Crystals that contain phosphorus screened by minimum direct gap

This search goes through 11 crystals that contain phosphorus to find a minimum direct gap of 2.735 eV, within 0.100 eV. One candidate is calculated at a time, using B3LYP in VASP 6.6.1. The structures come from an earlier relaxation with PBEsol. For each candidate, the mean atomic mass is already available:

```
candidate	mean atomic mass (u)
K3Cu3P2 (R-3m)	46.2
CaCd2P2 (P-3m1)	65.4
BP (wurtzite)	20.9
In2SbP (P-4m2)	95.6
AlInP2 (R3m)	50.9
Ga2AsP (P-4m2)	61.3
Al4SbAs2P (R3m)	51.3
BiPO4 (P2_1/c)	50.7
Ga2AsP (R3m)	61.3
Al3P2N (P3m1)	26.2
Al2AsP (R3m)	40.0
```

For crystals that contain phosphorus, earlier results show that the minimum direct gap is mostly smaller where the mean atomic mass is higher. This helps in choosing which candidate to try.

First comes Al2AsP, with a minimum direct gap of 3.509 eV. The value lies above the target, so the next candidate needs a higher mean atomic mass. Al4SbAs2P, with 51.3 u, gives 1.983 eV. Joining the last two results by a straight line suggests a mean atomic mass of about 45.7 u. K3Cu3P2, at 46.2 u, is the nearest remaining candidate and gives 2.672 eV. This crystal meets the target, which ends the search after three runs.